At which biaxial strain in the (001) plane does the band gap of BP (zinc blende) reach 1.02 eV, within 0.02 eV? Calculations with PBEsol in SIESTA answer this. Calculations are available only at the following settings: 0, +0.75, +1.5 and +2.25 %.

Our starting point is +1.5 %, which gives 0.89 eV. This lies below the target. To learn which way the value moves, we add a run at 0 %, and it gives 1.18 eV. From a straight line through the two most recent results, the target lies at about +0.83 %. So the next run is at +0.75 %, the nearest available setting. It gives 1.03 eV. With this, the target of 1.02 eV is met within the tolerance, and the search is complete.